A target substitution energy among hydrogen-doped crystals

Among 9 hydrogen-doped crystals, we look for one with a substitution energy of 1.8 eV ± 0.1 eV. Candidates are calculated one by one with PBEsol in the unnamed plane-wave code.

Known changes in volume per atom from earlier calculations, one per candidate:

```json
[
  {"candidate": "MgF2", "crystal structure": "rutile", "defect": "H-doped, cell of 24 atoms", "change in volume (%)": -0.3},
  {"candidate": "LiMg6MnO8", "crystal structure": "P4/mmm", "defect": "H-doped, cell of 32 atoms", "change in volume (%)": 1.4},
  {"candidate": "LiTi2O4", "crystal structure": "Imm2", "defect": "H-doped, cell of 35 atoms", "change in volume (%)": -0.1},
  {"candidate": "La2O3", "crystal structure": "P-3m1", "defect": "H-doped, cell of 45 atoms", "change in volume (%)": -0.1},
  {"candidate": "Ge", "crystal structure": "P6_3/mmc", "defect": "H-doped, cell of 48 atoms", "change in volume (%)": -2.3},
  {"candidate": "SrTiO3", "crystal structure": "cubic perovskite", "defect": "H-doped, cell of 40 atoms", "change in volume (%)": 0.1},
  {"candidate": "BaTiO3", "crystal structure": "R3m", "defect": "H-doped, cell of 35 atoms", "change in volume (%)": -1.0},
  {"candidate": "MgAl2O4", "crystal structure": "Cmcm", "defect": "H-doped, cell of 70 atoms", "change in volume (%)": 0.7},
  {"candidate": "RuO2", "crystal structure": "Pa-3", "defect": "H-doped, cell of 24 atoms", "change in volume (%)": -0.5}
]
```

In earlier results on hydrogen-doped crystals, the substitution energy was mostly higher for those with a larger change in volume per atom. This trend guides the choice.

H-doped LiMg6MnO8 is calculated first and gives 5.2 eV.

The result lies above the target. A crystal with a smaller change in volume per atom comes next, H-doped BaTiO3 (−1.0 %), and gives 3.9 eV.

Since the value exceeds the target, we pick H-doped Ge, with a smaller change in volume per atom of −2.3 %. Its result is 1.8 eV.

This is the crystal the search was looking for. It took three runs.